Target: a density of 4.683 g/cm³ ± 0.010 g/cm³ for GaAlAs2 (P3m1). The setting varied is biaxial strain in the (0001) plane, and each run is a PET-OMAD-S+D3(BJ) calculation in UPET 0.3.1. The available settings are limited to -1.5, -0.75, 0, +0.75 and +1.5 %.

Starting at 0 %, the value obtained is 4.625 g/cm³. The current value is too low, and stretching a crystal usually lowers its density. The search therefore continued with −0.75 %, which produced 4.680 g/cm³. This meets the target within the tolerance, and the search finished after two runs.